**Band gap across crystals that contain indium: a targeted search**

Target: a band gap of 2.284 eV ± 0.050 eV. Candidates: 11 crystals that contain indium. Method: GLLB-SC, GPAW 26.7.0, one candidate per run. The structures used here come from an earlier relaxation carried out with PBE.

For each candidate the mean atomic mass is known in advance. The table gives these values.

| candidate | structure | mean atomic mass (u) |
|---|---|---|
| Sr2InSbN4 | C2/m | 58 |
| GaInN2 | Pmn2_1 | 53 |
| Cs2InAgCl6 | Fm-3m | 70 |
| ScGa2InN4 | Pm | 44 |
| GaInCu2O4 | Pnnm | 47 |
| GaInCd2O5 | P6_3/mmc | 54 |
| GaIn3P4 | P-43m | 67 |
| Al5InSb6 | Cm | 82 |
| GaInO3 | R-3 | 47 |
| Al2GaInN4 | P3m1 | 37 |
| AlGa2InP4 | Pm | 51 |

The choice is guided by earlier results for crystals that contain indium: in most of them, a higher mean atomic mass is accompanied by a smaller band gap.

GaInCu2O4 is calculated first, giving a band gap of 1.534 eV. This is too low, so a crystal with a lower mean atomic mass is taken next: Al2GaInN4, with 37 u. It gives 2.273 eV. This is the crystal that was sought, and the search ends.